Density among crystals that contain oxygen

Among 9 crystals that contain oxygen, the one sought has a density of 4.241 g/cm³, allowing 0.100 g/cm³. Its density is obtained candidate by candidate with SevenNet-l3i5+D3(BJ) in SevenNet 0.13.0. For every candidate the mean atomic mass is already available:

| candidate | mean atomic mass (u) |
|---|---|
| BaSr4Ta2Nb2O15 (P3m1) | 53.1 |
| ZrHfSiGeO8 (I-4) | 41.5 |
| KNbO3 (R3m) | 36.0 |
| LaIO (P4/nmm) | 93.9 |
| TiO2 (Pbcn) | 26.6 |
| ZnSnO2 (P4/nmm) | 54.0 |
| Mg3ZnO4 (P4/mmm) | 25.3 |
| ZrAl2PbO6 (R32) | 44.8 |
| SnPb3O4 (Pm) | 100.5 |

The choice is guided by earlier results for crystals that contain oxygen: those with a higher mean atomic mass mostly have a higher density. Starting with ZrHfSiGeO8 gives 6.766 g/cm³. With the result too high, TiO2 is chosen for its lower mean atomic mass of 26.6 u. It returns 4.281 g/cm³. This crystal matches the target of 4.241 g/cm³ and is the one that was looked for. The search ends after two runs.